At which share of S replaced by Te does the density of states near the Fermi level of TlFeNiS2 (I-4m2) reach 0.71 states/eV per atom, within 0.01 states/eV per atom? We answer this with PBEsol calculations in GPAW. In this exercise, calculations are limited to 0, 25, 50, 75 and 100 %.

Our first run is at 0 %. The result is 0.67 states/eV per atom. Our first run sat at the end of the range of settings, and its value came out too low. Only settings on one side remain, so we try 25 % next, which gives 0.71 states/eV per atom. This is within the tolerance, so the search ends here.